For CsGeBr3 (R3m), the task is to find the thickness of a film with (11-20) faces at which the electron affinity comes to 2.775 eV, give or take 0.040 eV. The runs were done with PBE in VASP. Keep in mind that we can only run the calculations at 4, 8, 12 and 16 Å, so the answer has to be one of those settings.

A first run at 8 Å gives 3.217 eV. This is above the target. With only one point it is not clear in which direction to move, so I tried 4 Å next, which gives 2.799 eV. That is within the tolerance, so the search stops here.